Target: a transverse strain of 0.21 % for AlGa5P6 (P3m1), within 0.02 %. The setting varied is strain along [1-100] under uniaxial stress, and each run uses PBE in VASP 6.6.1. The choice of setting is confined to -1, -0.5, +0.5 and +1 %.

First run: -0.11 % at +0.5 %. -0.5 % is chosen next because the value is too low and a crystal that is stretched in one direction usually shrinks across it. It gives 0.10 %. The straight line through the two most recent runs meets the target at about -1.02 %. At -1 %, the nearest setting, the result is 0.21 %. With 0.21 % at -1 %, the target of 0.21 % is reached after three runs.